Among 10 crystals of space group I-4m2, we look for one with a c-axis lattice thermal conductivity at 300 K of 68 W/(m K) ± 2 W/(m K). Candidates are calculated one by one with PBEsol in Quantum ESPRESSO 7.5.

From earlier calculations, the candidates have the following Debye temperatures:

```
candidate  elastic Debye temperature (K)
NbGaO4                             445.5
Al2GaN3                            774.0
Al2InN3                            615.6
Al3Sb2As                           307.4
AlB2N3                            1361.4
Al3As2P                            420.9
Al3AsP2                            469.9
Ga2InN3                            505.9
TiSi2C3                            724.2
Al2BAsP2                           525.2
```

Guide: among crystals of space group I-4m2, earlier results link a higher Debye temperature with a higher c-axis lattice thermal conductivity at 300 K in most cases.

1. First candidate: Al3As2P, with 34 W/(m K).
2. Since the value is too low, the next candidate has a higher Debye temperature: TiSi2C3, with 724.2 K. Result: 51 W/(m K).
3. The value falls short of the target, so the choice moves to a higher Debye temperature. Al2GaN3 (774.0 K) gives 74 W/(m K).

All three runs are done, and none gives the wanted crystal. By the search rule and the results, its Debye temperature should be between 724.2 K and 774.0 K, but no untried candidate falls there. The closest result was 74 W/(m K), for Al2GaN3.